This section determines the biaxial strain in the (001) plane at which Cs2TaNbO6 (Pmm2) has a density of 5.943 g/cm³, within 0.009 g/cm³, using PET-MAD-S 1.6+D3(BJ) in UPET. For this search, the permitted settings are -3.6, -2.4, -1.2 and 0 % and no others.

Starting at -2.4 %, the calculation yields 6.040 g/cm³. So far the value is too high. Since stretching a crystal usually lowers its density, the next setting lies on the side that corrects this, and -1.2 % gives 5.979 g/cm³.

Drawing a straight line through the last two results puts the target near -0.5 %, so the next run is at 0 %. It gives 5.937 g/cm³. That is close enough to 5.943 g/cm³, so the search stops after three runs.